Search over pressure for a wanted mean nearest-neighbour distance in AgBr (rock salt)

At which pressure does the mean nearest-neighbour distance of AgBr (rock salt) reach 2.88 Å, within 0.01 Å? Answered by GFN1-xTB calculations in tblite. The settings are limited to 0, 1.5, 3 and 6 GPa.

First run at 0 GPa: 2.93 Å. So far the value is too high. It is known that pressure usually brings the atoms closer together, so the next run uses 1.5 GPa and gives 2.90 Å. A straight line through the last two runs reaches the target near 2.5 GPa. The nearest available setting is 3 GPa, which gives 2.88 Å. Done: 3 GPa gives 2.88 Å, close enough to 2.88 Å, in three runs.